### Progress report: biaxial strain in the (001) plane and the minimum direct gap of In8As5P3 (Pm)

This part concerns In8As5P3 (Pm). Using r2SCAN calculations in VASP, I search for the biaxial strain in the (001) plane at which its minimum direct gap is 0.187 eV, give or take 0.010 eV. Runs are possible only at -2, -1, 0, +1 and +2 %, so the answer has to come from these settings.

At 0 % I get 0.375 eV. That is too high, but from one run I cannot yet say which way the setting should change. A second run at -2 % gives 0.426 eV. Since the result moved away from the target, I reversed direction to +2 %. There the value is 0.194 eV. With that, the target of 0.187 eV is met within the tolerance, after three runs in total.